Find, among 10 crystals of space group C2/c, one with a minimum direct gap of 3.2 eV within 0.1 eV. Each candidate is calculated in turn with LDA in VASP. Structures: relaxed with PBEsol before the calculations reported here.

Known beforehand is the mean atomic mass of every candidate:

| candidate | mean atomic mass (u) |
|---|---|
| SbO2 | 51.3 |
| TaAlO4 | 45.3 |
| Ge2SnO6 | 40.0 |
| LaTaO4 | 64.0 |
| Ca2VN3 | 28.9 |
| NaVO3 | 24.4 |
| LuTaO4 | 70.0 |
| Sc2AlN3 | 26.5 |
| ScTaO4 | 48.3 |
| YTaO4 | 55.6 |

Earlier results for crystals of space group C2/c show mean atomic mass and minimum direct gap mostly rising together: a higher mean atomic mass, a larger minimum direct gap. The next candidate is chosen accordingly.

First, Ge2SnO6. Its minimum direct gap comes out as 2.3 eV. Since the value is too low, YTaO4 follows, its mean atomic mass being higher at 55.6 u. It yields 4.1 eV. By a straight line through the last two points, the target needs a mean atomic mass near 47.8 u. ScTaO4, with 48.3 u, is closest among the rest and yields 3.8 eV. This is too high, so a crystal with a lower mean atomic mass comes next: TaAlO4, with a mean atomic mass of 45.3 u. It gives 3.3 eV. The search ends here: this crystal is the one sought, after four runs.